For Si2Ge3Sn (I-4m2), we look for the biaxial strain in the (001) plane that gives a mean nearest-neighbour distance of 2.473 Å (within 0.002 Å). Calculations with PBEsol in VASP will tell us. The available settings are 0, +1, +2 and +3 %. No values in between can be computed here.

We start at 0 %. The result is 2.450 Å. Physics tells us that stretching a crystal usually moves its atoms apart. The value is too low, so we step to +2 %. The result is 2.472 Å. This is within the tolerance, and the search ends. In total we made two runs.